Determination of the share of Ta replaced by Bi at which Ta2O5 (Cmmm) attains a specified lattice parameter c

The aim is a lattice parameter c of 3.8797 Å (tolerance 0.0030 Å) for Ta2O5 (Cmmm), to be reached by adjusting the share of Ta replaced by Bi. All runs are carried out with the unnamed code at the r2SCAN+SOC level. Only the settings 0, 8.33, 12.5 and 25 % can be used for runs.

A first calculation is made at 8.33 %, with the result 3.8658 Å. Too low a value is obtained, and with one run alone the direction cannot be judged. A second run at 0 % gives 3.8558 Å. From a straight line through the two latest points, the target is expected at about 19.9 %. A run at 25 %, the nearest possible setting, gives 3.8857 Å. The target lies between the results at 8.33 % and 25 %, so 12.5 % is tried next. It gives 3.8702 Å. A setting that meets the tolerance is not found. The target, 3.8797 Å, is bracketed by the results for the neighbouring settings 12.5 % and 25 %. The closer of these is 25 %, which gives 3.8857 Å. An estimate of about 20.2 % for the setting that would reach the target is obtained by linear interpolation.